For C (diamond), we look for the thickness of a hydrogen-capped film with (110) faces at which the minimum direct gap comes to 2.34 eV, within 0.03 eV. Each run is a calculation with PBEsol in Quantum ESPRESSO 7.5. Calculations are available only at the following settings: 3.8, 5, 6.3 and 7.5 Å.

At 6.3 Å, the first calculation gives 2.27 eV. Too low, then. One result alone does not show the direction, so the next run is at 3.8 Å. The result is 2.77 eV. The target lies between the results at 3.8 Å and 6.3 Å, so the next run is at 5 Å, between the two. It gives 2.35 eV. With this, the target of 2.34 eV is met within the tolerance, and the search is complete.

All the runs discussed so far appear in the table below, listed in the order they were done.

```
thickness (Å)	minimum direct gap (eV)
6.3	2.27
3.8	2.77
5	2.35
```